## A search over thickness of a film with (010) faces for a chosen density of states near the Fermi level of HfWO4 (Cmmm)

The aim was to find the thickness of a film with (010) faces at which the density of states near the Fermi level of HfWO4 (Cmmm) reached 0.680 states/eV per atom, within 0.003 states/eV per atom. This was done with PBE calculations in VASP. Only the settings 3.5, 7, 10.5 and 14 Å were available for the runs.

At 14 Å, the first run gave 0.689 states/eV per atom.

Since the first run was at the limit of the range and gave too high a value, every remaining candidate lay on one side of it. The following run used 10.5 Å and returned 0.682 states/eV per atom. The search was therefore finished, having reached 0.680 states/eV per atom within the tolerance.